### Choosing among crystals of four elements by band gap

Which of 17 crystals of four elements has a band gap of 3.875 eV, to within 0.200 eV? The band gap is calculated for one candidate at a time, with G0W0@PBE in VASP. The crystal structures had been relaxed with PBEsol before these calculations were carried out. The mean atomic mass needs no calculation, as it is known for all candidates. It is shown in the table below.

```json
[
  {"candidate": "Li4Al3GaC4 (P-43m)", "mean atomic mass (u)": 19},
  {"candidate": "AlGaCu2O4 (P2/m)", "mean atomic mass (u)": 36},
  {"candidate": "SrLaAlO4 (I4mm)", "mean atomic mass (u)": 45},
  {"candidate": "NaAgB2H8 (P3m1)", "mean atomic mass (u)": 13},
  {"candidate": "Rb2LiBiCl6 (P4/mmm)", "mean atomic mass (u)": 60},
  {"candidate": "Al2GaBN4 (P3m1)", "mean atomic mass (u)": 24},
  {"candidate": "LiBiTeSe (Pmn2_1)", "mean atomic mass (u)": 106},
  {"candidate": "BaSrZr2O6 (Amm2)", "mean atomic mass (u)": 50},
  {"candidate": "Ti2GeSnO8 (P-1)", "mean atomic mass (u)": 35},
  {"candidate": "CsGeI2Cl (P4/mmm)", "mean atomic mass (u)": 99},
  {"candidate": "Al4SbAsP2 (Cm)", "mean atomic mass (u)": 46},
  {"candidate": "Ga2In2AsP3 (Pm)", "mean atomic mass (u)": 67},
  {"candidate": "KNa2AlF6 (Fm-3m)", "mean atomic mass (u)": 23},
  {"candidate": "MgScS2I (I-4m2)", "mean atomic mass (u)": 52},
  {"candidate": "SrCaAsI (Pmm2)", "mean atomic mass (u)": 82},
  {"candidate": "AlPbS2F (P4/mmm)", "mean atomic mass (u)": 63},
  {"candidate": "AlGaIn2P4 (Cm)", "mean atomic mass (u)": 56}
]
```

To guide the choice, we rely on earlier results for crystals of four elements: where the mean atomic mass is higher, the band gap is mostly smaller. The first candidate is SrLaAlO4, whose band gap comes out at 5.077 eV. This is too high, so the next candidate should have a higher mean atomic mass: Rb2LiBiCl6, with 60 u. It gives 2.707 eV. The last two results, joined by a straight line, point to a mean atomic mass near 53 u. We therefore try MgScS2I (52 u), the nearest remaining candidate, and obtain 3.789 eV. As this falls within the tolerance, the search ends with this crystal, after three runs in total.